# Finding the pressure that gives CdI2 (CdI2 type) the wanted width of the top valence band

Task: find the pressure at which the width of the top valence band of CdI2 (CdI2 type) reaches 1.91 eV, within 0.06 eV. Each trial is an r2SCAN+rVV10 calculation in the unnamed code. You may choose from 0, 0.3, 0.7, 1.5, 3, 5, 7.5 and 10 GPa, and no other settings are possible.

Starting at 0 GPa, the result is 1.12 eV. Since the starting setting was an extreme one and its result came out too low, the search can only move in one direction. Trying 3 GPa gives 1.64 eV. Next, a linear estimate from the last two runs gives about 4.56 GPa, so the run is made at 5 GPa. It gives 1.90 eV. That is close enough to 1.91 eV to lie within the tolerance, so the search stops after three runs.

For reference, here are the runs just described, listed in the order in which they were done.

| pressure (GPa) | top valence band width (eV) |
|---|---|
| 0 | 1.12 |
| 3 | 1.64 |
| 5 | 1.90 |